We look for the share of S replaced by Cl that brings the maximum gap near the Fermi level of MgZnCd2S4 (Pm) to 0.932 eV, allowing a deviation of 0.070 eV. Each run uses r2SCAN+D4 in the unnamed plane-wave code. The available settings are 0, 6.25, 12.5 and 25 %, and no other values can be run.

A first run is made at 6.25 %, and it gives 2.168 eV. The value lies above the target, but from one run we cannot tell which way to move. A run at 25 % gives 0.951 eV. That result is close enough to 0.932 eV, and the search stops after two runs.